Which biaxial strain in the (111) plane gives Be4Se3S (P-43m) the wanted band gap

The target is a band gap of 3.282 eV for Be4Se3S (P-43m), within 0.010 eV, and the setting to find is the biaxial strain in the (111) plane. The runs used HSE06@PBE in GPAW. These values rest on structures relaxed with PBE. Runs are possible only at -3, -2, -1 and 0 %.

The first setting is −3 %. The result is 3.182 eV.

With the first run at the limit of the range giving a value that was too low, every remaining setting lies on one side of it. Next in line was −1 %, which gave 3.378 eV.

The last two runs give a linear estimate of about −2.0 %. The next run is at −2 %, the nearest setting, and gives 3.288 eV.

That is within the tolerance of the target, so the search ends here.